# Picking one of the crystals that contain zirconium by its minimum direct gap

In this example we search among 11 crystals that contain zirconium. The goal is a minimum direct gap of 1.60 eV, within 0.03 eV. We run r2SCAN+D3(BJ) calculations in VASP 6.6.1, one candidate after another.

The next table shows one known value per candidate. It is the mean nearest-neighbour distance, taken from earlier calculations.

| candidate | structure | mean nearest-neighbour distance (Å) |
|---|---|---|
| ZrHfSn2S8 | Pm | 2.54 |
| ZrHfSe4 | P2/c | 2.67 |
| ZrHf2Te2S4 | C2/m | 2.61 |
| ZrSeS | R3m | 2.62 |
| ZrSeS | P2/m | 2.61 |
| ZrSe2 | I4_1/amd | 2.66 |
| ZrSn3S8 | P2/m | 2.56 |
| Zr3HfS8 | C2/m | 2.55 |
| ZrHf2S6 | P-3m1 | 2.54 |
| Zr2HfSe3S3 | P3m1 | 2.60 |
| ZrTiI8 | C2 | 2.72 |

Earlier results for crystals that contain zirconium show a trend. Those with a larger mean nearest-neighbour distance mostly have a smaller minimum direct gap. We use this to guide our choice. Let us begin with Zr2HfSe3S3. Its minimum direct gap is 1.54 eV. The target is higher than this. We move to a crystal with a smaller mean nearest-neighbour distance. That is ZrSn3S8, at 2.56 Å. The result is 1.37 eV. Here the rule of thumb fails. ZrSn3S8 moved us away from the target. The mean nearest-neighbour distance does not explain everything. We continue. Since the value is too low, a smaller mean nearest-neighbour distance is looked for. ZrHfSn2S8 (2.54 Å) is chosen and gives 1.59 eV. This crystal fits. The search is over.